# Search over biaxial strain in its plane for the target electron affinity of ScAlCl6 (single layer)

The task is to determine the biaxial strain in its plane that brings the electron affinity of ScAlCl6 (single layer) to 4.529 eV within 0.010 eV. All runs use LDA in GPAW. Structural relaxation was done separately, with r2SCAN, prior to these calculations. Calculations can be carried out for 0, +0.75, +1.5 and +3 % only, and at no other setting.

The search starts at +1.5 %, which gives 4.633 eV. With the value too high and no direction yet known, the next setting is +0.75 %. Result: 4.582 eV. The last two runs, joined by a straight line, give an estimate of about -0.03 %. The next run is at 0 %, the nearest setting available, and gives 4.530 eV. The run at 0 % gives 4.530 eV, which meets the target of 4.529 eV. Total: three runs.